I wanted to know at which biaxial strain in the (100) plane the strain normal to the plane of MgGeP2 (I-42d) would come to 1.6 %, within 0.2 %. This was worked out with LDA calculations in GPAW. For this question, the available settings were -2, -1, +1 and +2 %, and each run used one of these values.

The first setting tried was -2 %, and the result was 2.1 %.

At this point the value was too high. From physics, a crystal that is stretched in a plane usually gets thinner across it. Following this, -1 % was run next and gave 1.0 %.

The search stopped with no setting inside the tolerance. Between the neighbouring settings -2 % and -1 % the result passed 1.6 %, but neither point was near enough. The closest was -2 %, which gave 2.1 %. Drawing a straight line between the two results gave roughly -1.5 % for the target.